# Adjusting the biaxial strain in the (001) plane to bring ZrHfTiN3 (Imm2) to a target in-plane stress

Aim: find the biaxial strain in the (001) plane at which ZrHfTiN3 (Imm2) has an in-plane stress of 7.41 GPa (tolerance 0.80 GPa). Method: PBE, run in VASP. Calculations are limited to the settings -1.6, -0.8, +0.8 and +1.6 %.

The first calculation, at +0.8 %, comes out at 3.97 GPa. As the value is too low and more stretching needs more tensile stress, the search moves to +1.6 %. This gives 7.75 GPa. That meets the target of 7.41 GPa within tolerance. No further runs needed. Interpolated between runs: 7.41 GPa exactly at roughly +1.528 %.